Finding the biaxial strain in the (001) plane that gives FeNiPt2 (P4/mmm) a chosen density

Our goal: tune the biaxial strain in the (001) plane until the density of FeNiPt2 (P4/mmm) comes to 15.724 g/cm³, to within 0.020 g/cm³. Each run is an rMS-RPBEl calculation done in VASP. Keep in mind that runs are possible only at -1.5, -0.75, 0, +0.75 and +1.5 %, and at no other setting.

At 0 %, our first calculation comes out at 15.685 g/cm³.

The result is too low. It helps to recall that stretching a crystal usually lowers its density. Following that, we try −0.75 %, which gives 15.790 g/cm³. The settings −0.75 % and 0 % are next to each other, and the target of 15.724 g/cm³ falls between their results. Neither is close enough. The better of the two is 0 %, giving 15.685 g/cm³. If we join the two results with a straight line, it reaches the target at about −0.28 %.